Finding the pressure that gives GeSnO4 (C2) a chosen density

For GeSnO4 (C2), we search for the pressure that brings the density to 4.189 g/cm³, allowing a deviation of 0.200 g/cm³. All runs use PET-MAD-S 1.6 in UPET 0.3.1. Only the following settings are available for runs: 0, 2.5, 5 and 7.5 GPa.

The first run, at 0 GPa, gives 3.775 g/cm³.

Here pressure raises the density. With the value so far too low, that places the next run at 2.5 GPa, and the result there is 4.864 g/cm³.

The available settings 0 GPa and 2.5 GPa are neighbours, and the target of 4.189 g/cm³ lies between their results, yet neither result is within the tolerance. The closest of the two is 0 GPa, with 3.775 g/cm³. A straight line between the two results reaches the target at about 1.0 GPa.